**Finding the biaxial strain in the (001) plane that gives FePt (P4/mmm) its wanted volume per atom**

The task: find the biaxial strain in the (001) plane that gives FePt (P4/mmm) a volume per atom of 13.367 Å³, within 0.004 Å³. We use MEAM in LAMMPS 22 Jul 2025. The available runs use -1, -0.5, 0, +0.5 and +1 %, and nothing lies in between.

Starting at 0 %, we find 13.337 Å³. So far the value is too low. We know that stretching a crystal usually gives it more volume. This points to +0.5 % as the next setting, and it yields 13.360 Å³.

The direction is right, the step too small. At +1 %, further along, we obtain 13.380 Å³. Neither +0.5 % nor +1 % reaches the target within the tolerance, although their results lie on either side of 13.367 Å³, and no setting exists between them. The search therefore reports +0.5 %, the closer of the two, with 13.360 Å³. Connecting the two results by a straight line gives about +0.68 % for the target.